# Crystals of space group P3m1 that contain carbon with a desired mean nearest-neighbour distance

r2SCAN calculations in the unnamed plane-wave code, one candidate at a time, are used to find which of 10 crystals of space group P3m1 that contain carbon reaches a mean nearest-neighbour distance of 1.9887 Å within 0.0200 Å. Already known for all candidates is the mean atomic mass, shown below.

| candidate | mean atomic mass (u) |
|---|---|
| GePb2C | 124.8 |
| MoSi3C4 | 28.5 |
| TiMoSiC3 | 34.7 |
| ZrHfAsC | 89.2 |
| TiAl2Mo3C2 | 51.7 |
| VWCN | 65.2 |
| NbAlC2 | 36.0 |
| VWMoC | 85.7 |
| GeC | 42.3 |
| NbMo3C2N2 | 54.1 |

For crystals of space group P3m1 that contain carbon, earlier results link a higher mean atomic mass mostly to a larger mean nearest-neighbour distance. This guides the selection.

1. We start with VWCN, whose mean nearest-neighbour distance comes out as 2.1276 Å.
2. This is too high, so a crystal with a lower mean atomic mass follows: GeC (42.3 u), giving 1.9761 Å.

This is the crystal sought, found after two runs.